At which strain along [001] under uniaxial stress does the density of InTlBrCl (P4mm) come to 5.634 g/cm³, within 0.007 g/cm³? Calculations with PBE in VASP answer this. Runs are available only at the following settings: -1, 0, +1 and +2 %.

The first calculation is done at 0 % and comes out at 5.723 g/cm³. So far the result is too high. It is known that stretching a crystal usually lowers its density, which points the search toward +2 %. That run gives 5.631 g/cm³. This result is close enough to the target of 5.634 g/cm³, and the search stops after two runs. An interpolation between the runs puts the point of exactly 5.634 g/cm³ at about +1.93 %.